For CoNi5 (C2/m), the biaxial strain in the (001) plane giving a quasiparticle mass enhancement of 2.59 within 0.01 is located with PBEsol+DMFT calculations in w2dynamics 1.1.5 on the bands of Quantum ESPRESSO 7.5. The calculations use structures previously relaxed with PBEsol. The calculations assume a paramagnet at 600 K. The accessible settings are limited to -2, -1, 0 and +1 %.

At 0 %, the first run yields 2.52. The value is too low. Since a single run gives no direction, a second run follows at +1 %, giving 2.59. The target of 2.59 is thus met within tolerance, after two runs.